# Finding a crystal with a wanted ionisation energy among films with (11-20) faces that contain arsenic

The task is to find which of 11 films with (11-20) faces that contain arsenic comes to an ionisation energy of 5.086 eV, allowing 0.020 eV. The candidates are calculated with AM05 in SIESTA, one at a time. The crystal structures used here had been relaxed beforehand with a different method, PBE.

For each candidate, the band gap has been calculated before, and the values are given in the table below.

```
candidate	crystal structure	film	band gap (eV)
Ga5SbAs4(11-20)	R3m	8.3 Å	1.0
Al5As3P2(11-20)	R3m	8.0 Å	1.2
AlGa2InAs4(11-20)	R3m	10.3 Å	0.9
AlInAs2(11-20)	R3m	8.4 Å	1.3
In3As2P(11-20)	P3m1	4.3 Å	1.8
In5AsP4(11-20)	R3m	6.4 Å	0.7
Ga2InSbAs2(11-20)	P3m1	8.6 Å	1.0
Ga3SbAs2(11-20)	P3m1	6.3 Å	0.3
Al4SbAs2P(11-20)	R3m	8.2 Å	0.9
Ga3B2SbAs4(11-20)	R3m	7.7 Å	0.9
AlGaSbAs(11-20)	R3m	4.2 Å	1.6
```

For films with (11-20) faces that contain arsenic, previous calculations suggest that a larger band gap usually goes together with a higher ionisation energy. The search made use of this trend.

The search starts with Ga3SbAs2(11-20), which gives 4.793 eV.

Since the result is below the target, a crystal with a larger band gap is chosen next. This is AlGa2InAs4(11-20), whose band gap is 0.9 eV, and it gives 4.877 eV.

This is too low, so the next candidate has a larger band gap: AlInAs2(11-20), with 1.3 eV. It gives 5.085 eV.

After three runs, AlInAs2(11-20) is found to meet the target, with 5.085 eV.